The aim is to find the pressure at which the mean nearest-neighbour distance of LaGa2BiO6 (P4/mmm) equals 2.078 Å to within 0.002 Å. Calculations were performed with PBE in Quantum ESPRESSO. Within this data set, the setting takes the values 0, 2.5, 5 and 10 GPa only.

The initial calculation at 2.5 GPa yields 2.104 Å. The result is too high. The side of the next step is fixed by the fact that pressure usually brings the atoms closer together, and the run at 5 GPa gave 2.095 Å. A linear estimate based on the last two runs gives about 9.7 GPa. Of the available settings, 10 GPa is closest. It yields 2.078 Å. The deviation from the target of 2.078 Å is within the tolerance, and the search ends after three runs.